**Screening crystals that contain bismuth for a target mean nearest-neighbour distance**

One candidate at a time, PBEsol calculations in VASP give the mean nearest-neighbour distance of 11 crystals that contain bismuth, until one reaches 1.7625 Å within 0.0600 Å. Known values of the mean atomic mass for the candidates:

| candidate | mean atomic mass (u) |
|---|---|
| GaBiH6 (Fm-3m) | 36 |
| Pt4Bi7Sb (R3) | 197 |
| Ba6AgBiN2 (P-6m2) | 117 |
| Ba4Bi3 (I-43d) | 168 |
| Rb3Bi2 (C2/c) | 135 |
| LaGa2BiO6 (P-3m1) | 58 |
| PbBi (P4/mmm) | 208 |
| In2Ag2Bi (Cm) | 131 |
| In2BiSb (Pmm2) | 140 |
| In3Ag3Bi2 (Pm) | 136 |
| Ga3Bi2P (I-4m2) | 110 |

Earlier results for crystals that contain bismuth show that those with a higher mean atomic mass mostly have a larger mean nearest-neighbour distance, which guides the choice. First, Pt4Bi7Sb is calculated: 2.7403 Å. Too high, so we move to a lower mean atomic mass: Ga3Bi2P, with 110 u, gives 2.5755 Å. This is too high, so a crystal with a lower mean atomic mass is next: GaBiH6, at 36 u. It gives 1.7842 Å. The target of 1.7625 Å is met by GaBiH6, at 1.7842 Å, after three runs.